**Band gap among crystals that contain gallium**

Here the candidates are 11 crystals that contain gallium, and the target is a band gap of 0.952 eV within 0.100 eV. We compute it with OFR2 in VASP for one crystal at a time. Before the calculations, all structures were relaxed with a different method, r2SCAN.

The following table gives the known mean atomic mass of each candidate.

| candidate | structure | mean atomic mass (u) |
|---|---|---|
| Ga2In3Tl3C6 | Pm | 83.5 |
| TaGaO4 | C2/m | 52.4 |
| Nb15Ga | Pm-3m | 91.5 |
| Ga2GeO5 | C2/c | 36.5 |
| Al2Ga5Bi3As4 | R3m | 94.9 |
| GaInAs2 | R-3m | 83.6 |
| GaSbO4 | C2/m | 42.6 |
| Sc4Ga2Ge3O15 | Cc | 32.4 |
| Al2Ga5As4P3 | R3m | 56.8 |
| Ga3In2P5 | R3m | 59.4 |
| ZnGa2O4 | spinel | 38.4 |

Previous results for crystals that contain gallium indicate that the band gap is mostly smaller when the mean atomic mass is higher. That helps us choose among the candidates. Starting with GaSbO4, we find a band gap of 1.498 eV. That is too high, so the next candidate has a higher mean atomic mass: TaGaO4, with 52.4 u. It gives 4.214 eV. The value for TaGaO4 departs from the target, contrary to the guide. The mean atomic mass is evidently not the only thing that matters, so we keep searching. I need a lower value, so I go to a crystal with a higher mean atomic mass. For Al2Ga5Bi3As4, with 94.9 u, I get 0.000 eV. The linear estimate through the last two points is a mean atomic mass of about 85.3 u. We calculate GaInAs2, whose mean atomic mass of 83.6 u is closest, and get 0.000 eV. The result is below target, so Ga3In2P5, with a lower mean atomic mass of 59.4 u, is next. It gives 0.908 eV. This crystal matches the target of 0.952 eV, and the search ends after five runs.